Calculations with Tersoff, run in LAMMPS, are used to find the biaxial strain in the (0001) plane that gives Si3Ge (R3m) a maximum zone-centre phonon frequency without LO shift of 504 cm⁻¹ within 2 cm⁻¹. The runs are restricted to the settings 0, +1.5, +3 and +4.5 %. Intermediate values cannot be computed.

Starting at +4.5 %, the result is 488 cm⁻¹.

The first value, obtained at the extreme setting, falls short of the target. Only one side is left open, and the next run, with +3 %, gives 496 cm⁻¹.

The last two runs, joined by a straight line, point to about +1.5 %. At +1.5 %, the nearest setting available, the result is 503 cm⁻¹.

The result lies within the tolerance of the target value, so the search is complete after three runs.